Target: a volume per atom of 18.63 Å³, within 0.04 Å³, for HfSiSe (P4/nmm). Setting varied: biaxial strain in the (100) plane. Method: r2SCAN in GPAW. Only the settings -1, 0, +1 and +2 % can be computed.

At +1 %, the first run yields 18.36 Å³. So far the result is too low. Because stretching a crystal usually gives it more volume, the search moves to +2 %. The result there is 18.61 Å³. The value falls within the tolerance, and no further runs are needed.